The question here is at which biaxial strain in the (111) plane the Fermi velocity of MgAu (CsCl type) reaches 13.20 ×10⁵ m/s, within 0.01 ×10⁵ m/s. We answer it with WC calculations in FLEUR. The crystal structures had been relaxed beforehand with PBE. The available settings are limited to -3, -1.5, 0, +1.5 and +3 %.

Starting at -3 %, the result is 13.37 ×10⁵ m/s. The value from the first run, made at one end of the range of settings, is too high. The remaining candidates all lie on one side of it. Taking 0 % next, we get 13.35 ×10⁵ m/s. We are heading in the right direction, just not far enough yet. At +3 % the result is 13.20 ×10⁵ m/s. The result is close enough to the target, so we are done after three runs.